YB2C2 (P4/mbm): the thickness of a film with (101) faces that gives the wanted density of states near the Fermi level

Calculations with PBE in GPAW 26.7.0 are used to find the thickness of a film with (101) faces at which YB2C2 (P4/mbm) has a density of states near the Fermi level of 0.334 states/eV per atom, to within 0.006 states/eV per atom. All calculations were performed on structures relaxed with PBEsol. Calculations are available for 5.8, 7.3, 8.8 and 10.2 Å only.

The first calculation, at 7.3 Å, results in 0.255 states/eV per atom. As the result is too low and its dependence on the setting is not yet known, 5.8 Å is tried as a second point. It yields 0.335 states/eV per atom. With this, the tolerance is satisfied. In total, two runs were made.